For SnS2 (Fd-3m), the strain along [111] under uniaxial stress giving a uniaxial stress of 0.685 GPa, with a tolerance of 0.100 GPa, was searched for. The calculations were carried out at the PBEsol level using VASP. The accessible settings are restricted to -1.6, -0.8, +0.8 and +1.6 %, and no runs are possible at any other value.

The starting point was -0.8 %, for which -0.656 GPa was found.

A value that is too low has been obtained up to this point. Since more stretching needs more tensile stress, the setting +1.6 % is selected next, and the result is 1.278 GPa.

A straight line through the last two runs reaches the target at about +0.86 %. The nearest available setting, +0.8 %, was used next and gave 0.644 GPa.

The tolerance is met, and the search is concluded with three runs in total.